We want to find, among 10 films that contain tellurium, one with a work function of 4.56 eV give or take 0.02 eV. Each candidate is calculated in turn using VASP with PBE. Here is the mean nearest-neighbour distance for each candidate, as found in earlier calculations.

| candidate | crystal structure | film | mean nearest-neighbour distance (Å) |
|---|---|---|---|
| TeS3(111) | Im-3m | 8.0 Å | 2.4685 |
| GaInTe2(11-20) | R-3m | 6.4 Å | 2.8474 |
| MnTe2(001) | Pa-3 | 9.6 Å | 2.7048 |
| IrTe2(001) | Pa-3 | 6.5 Å | 2.6462 |
| MnTe(10-10) | NiAs type | 7.3 Å | 2.7585 |
| HfSiTe(100) | P4/nmm | 9.1 Å | 2.7122 |
| Ag2Te(001) | P2_1/c | 3.9 Å | 2.7170 |
| In3Cd2Te5(110) | – | 11 Å, Cd at the surface | 3.0086 |
| CrTeC(100) | Pmn2_1 | 5.1 Å | 1.9906 |
| As2Te2S(010) | C2/m | 5.8 Å | 2.4563 |

Previous results for films that contain tellurium show work function mostly decreasing as mean nearest-neighbour distance increases, so the candidates are chosen with that in mind.

We start with In3Cd2Te5(110), which gives 4.27 eV. Since we fell short, the next choice is GaInTe2(11-20), with a smaller mean nearest-neighbour distance of 2.8474 Å. Its result is 4.38 eV. From the last two results, a linear estimate gives a mean nearest-neighbour distance of about 2.5836 Å. IrTe2(001), at 2.6462 Å, is the closest remaining candidate, and the calculation gives 4.57 eV. This is the crystal we were looking for, and the search ends here.